The aim is to find the share of Se replaced by S at which In2TeSe (single layer) has a mean nearest-neighbour distance of 2.734 Å, within 0.003 Å. Method: PBEsol in VASP 6.6.1. The available settings are 0, 25, 50, 75 and 100 %, and no others can be run.

The search starts at 75 %, with a result of 2.685 Å.

That is too low, and one run does not show which way to go. A second run at 100 % gives 2.678 Å.

The last step moved away from the target, so the search turns to 50 % on the other side. It gives 2.691 Å.

Right direction, too short a step. The next run goes on to 25 % and gives 2.705 Å.

The step helped but not enough. Going further, to 0 %, gives 2.734 Å.

This is within the tolerance of the target, so the search ends.